Worked exercise: setting the mean nearest-neighbour distance of ZnTe (P6_422) through the biaxial strain in the (11-20) plane

For ZnTe (P6_422), the question was which biaxial strain in the (11-20) plane would bring the mean nearest-neighbour distance to 2.6421 Å, within 0.0030 Å. Runs with WC in SIESTA were made to settle it. Only -2.4, -1.2, 0, +1.2 and +2.4 % were open to calculation, so the answer had to be chosen from among these values.

We began at -2.4 % and obtained 2.6260 Å. The result so far was too low. Since stretching a crystal usually moves its atoms apart, the next run used 0 %, which gave 2.6570 Å.

The linear estimate from the last two runs was about -1.2 %. The closest setting available was -1.2 %, and it gave 2.6410 Å. This fell within the tolerance, so the search was complete after three runs.